Goal: the biaxial strain in the (0001) plane that brings the mean nearest-neighbour distance of Ga3InSb4 (P3m1) to 2.637 Å, within 0.003 Å. Each run is a calculation with PBEsol in VASP 6.6.1. The calculations can be set up at -3, -1.5, 0, +1.5 and +3 %, and at no other settings.

The first run, at +3 %, gives 2.693 Å. So far the result is too high. It is known that stretching a crystal usually moves its atoms apart. That points to 0 % as the next setting, and it gives 2.673 Å. The direction was right, the step too short. At -1.5 % the value is 2.656 Å. The straight line through the two latest points crosses the target at roughly -3.2 %. At -3 %, the nearest setting, the value is 2.635 Å. This lies within the tolerance of the target, so the search ends here.

The table below lists all runs described above, in the order in which they were made.

\begin{tabular}{lr}
\hline
strain (\%) & mean nearest-neighbour distance (Å) \\
\hline
3 & 2.693 \\
0 & 2.673 \\
-1.5 & 2.656 \\
-3 & 2.635 \\
\hline
\end{tabular}